Which pressure gives ZrAl3 (I4/mmm) a lattice parameter a of 3.943 Å, within 0.007 Å? Runs with r2SCAN in VASP settle it. Calculations can be done at 0, 5, 10 and 15 GPa and at no other setting.

The search starts at 0 GPa, with a result of 3.998 Å. The current value is too high. It is known that pressure usually shortens the lattice parameters. This points to 5 GPa, and the run there gives 3.945 Å. The result lies within the tolerance, so no further run is needed.